We look for the thickness of a film with (110) faces that gives AlN (zinc blende) an electron affinity of 3.085 eV, within 0.030 eV, using PBE calculations in the unnamed code. The available runs cover 4.6, 9.3, 13.9 and 18.6 Å and nothing in between.

We start at 13.9 Å and obtain 2.955 eV.

The result lies below the target, and one run cannot tell whether to raise or lower the setting. A second run at 9.3 Å probes this and gives 3.081 eV. With the target reached within the tolerance, no further runs are needed. In total the search took two runs.